This section determines the shear strain between [001] and [110] at which InP (zinc blende) has a band gap of 1.590 eV, to within 0.020 eV, using r2SCANh calculations in VASP 6.6.1. I could run the calculations only at the following settings: 0, +2.25, +4.5 and +6.75 %.

The starting point was +6.75 %, where the value came out as 1.284 eV. Since the first result, taken at the outermost setting, was too low, only one direction was left to explore. The next run used +2.25 % and returned 1.506 eV. A linear estimate from the last two results puts the target near +0.5 %. I used the closest available setting, 0 %, which gave 1.591 eV. The result meets the target of 1.590 eV within the tolerance, which ended the search after three runs.